At which pressure does the volume per atom of GeSb2Te2Se2 (I-4m2) reach 25.7 Å³, within 0.1 Å³? LDA calculations in SIESTA answer this. You can run the calculation at 0, 1, 2 and 4 GPa, but at no other setting.

The first run, at 1 GPa, gives 26.8 Å³. The value so far is too high. Since pressure lowers the volume per atom, the next setting is 4 GPa, which gives 25.7 Å³. The result is close enough to 25.7 Å³, and the search ends here.